Exercise: which of 12 crystals of two elements has a band gap of 2.561 eV, within 0.200 eV? The band gap is calculated with PBEsol+D3(BJ) in Quantum ESPRESSO, one candidate at a time. The structures had been relaxed beforehand with a different method, PBE. For each candidate, the mean atomic mass is given:

| candidate | structure | mean atomic mass (u) |
|---|---|---|
| GaN | zinc blende | 41.87 |
| Al2O3 | R-3c | 20.39 |
| Al2Sn | Immm | 57.56 |
| MgIn3 | Cu3Au type | 92.19 |
| HgS | P6_3mc | 116.33 |
| AlAs | zinc blende | 50.95 |
| SiO2 | rutile | 20.03 |
| MgS | rock salt | 28.18 |
| BaBr2 | Pnma | 99.05 |
| ZnO | wurtzite | 40.69 |
| BAs | zinc blende | 42.87 |
| ZnS | R3m | 48.72 |

Use the trend found earlier for crystals of two elements: a higher mean atomic mass mostly means a smaller band gap. We start with HgS: 0.000 eV. Too low, so the next pick has a lower mean atomic mass: MgIn3, 92.19 u, giving 0.000 eV. Since the value is too low, AlAs follows, its mean atomic mass being lower at 50.95 u. It yields 1.381 eV. To bring the value up, we choose a lower mean atomic mass. MgS has 28.18 u and gives 2.683 eV. This is the crystal sought, found after four runs.